I searched for the biaxial strain in the (001) plane that gave ThAu (Cmcm) a density of 13.43 g/cm³ within 0.01 g/cm³, calculating each setting with MACE-MPA-0 in MACE 0.3.16. The calculations could only be run at 0, +0.5, +1 and +1.5 %.

The starting point was 0 %, and the run there gave 13.48 g/cm³. Since stretching a crystal usually lowers its density and the current value was too high, the next run went to +1 %. That run gave 13.39 g/cm³. The last two runs, joined by a straight line, pointed to about +0.56 %. The closest setting I could use was +0.5 %, and it gave 13.43 g/cm³. That matched the target of 13.43 g/cm³ within the tolerance, so I stopped.